**Finding the biaxial strain in the (001) plane at which KLaZr2O6 (I-42m) reaches a given minimum direct gap**

The task is to determine at which biaxial strain in the (001) plane the minimum direct gap of KLaZr2O6 (I-42m) comes to 3.96 eV within 0.02 eV. Each run is an r2SCAN calculation in VASP. In this exercise the calculations can be carried out only at the settings -2.4, -1.2, 0, +1.2 and +2.4 %, so the answer must be chosen from among these values.

We begin at 0 % and obtain 4.22 eV. The value is above the target. Since one run alone does not show the direction, we try +2.4 % next and obtain 3.95 eV. This is within the tolerance of the target, so the search ends here. By interpolation between the runs, the exact target of 3.96 eV corresponds to about +2.31 %.